**Finding the strain along [110] under uniaxial stress at which GaIn3P4 (P-43m) reaches a given band gap**

The task is to find the strain along [110] under uniaxial stress at which GaIn3P4 (P-43m) has a band gap of 0.66 eV, within 0.01 eV, using PBE+D3(BJ) in CP2K. Calculations are available only at the following settings: -3.6, -2.4, -1.2 and 0 %.

Starting at 0 %, the value comes out as 0.74 eV.
A value that is too high at an extreme setting leaves one direction open. The search moves to -2.4 %, which gives 0.66 eV.
The value falls inside the tolerance around the target, 0.66 eV, and the search ends.